Which share of Cd replaced by Zn yields a band gap of 0.841 eV (within 0.040 eV) for Cd2SeS (P-4m2)? We answer with PBE+D3(BJ) calculations in GPAW. We take the crystal structures from an earlier relaxation with PBE. Only 0, 25, 50, 75 and 100 % are available as settings for the runs.

At 100 %, the first calculation yields 1.512 eV. The run at the extreme setting returns a value above the target. This leaves settings on one side only, and the next candidate there is 50 %. It yields 1.036 eV. A straight line through the last two runs reaches the target at about 30 %. The nearest available setting, 25 %, gives 0.824 eV. That is close enough to the target 0.841 eV, and the search ends. It takes three runs in total.